We have been determining, by calculation with rigid-ion Morse in LAMMPS, which biaxial strain in the (100) plane gives Sr2SnO4 (I4/mmm) a minimum optical phonon frequency of 86.8 cm⁻¹ to within 0.7 cm⁻¹. The set of settings we were able to run comprises -2.4, -1.2, 0, +1.2 and +2.4 % and nothing else.

We began at −2.4 % and obtained 93.8 cm⁻¹. Since the first result was too high and had come from a setting at the edge of the range, every remaining candidate lay on a single side of it. The search moved to −1.2 %, and this run gave 91.4 cm⁻¹.

A straight line through the last two runs reaches the target at about +1.1 %. The nearest available setting is +1.2 %, and the run there gave 85.2 cm⁻¹. Since the results at −1.2 % and +1.2 % bracket the target, the next run was placed at 0 %, in between, and gave 88.5 cm⁻¹. With the neighbouring settings 0 % and +1.2 % bracketing the target of 86.8 cm⁻¹ but neither result within the tolerance, the search concluded without success. Of the two, +1.2 % came nearest, at 85.2 cm⁻¹. Linear interpolation between them gives an estimate of about +0.6 %.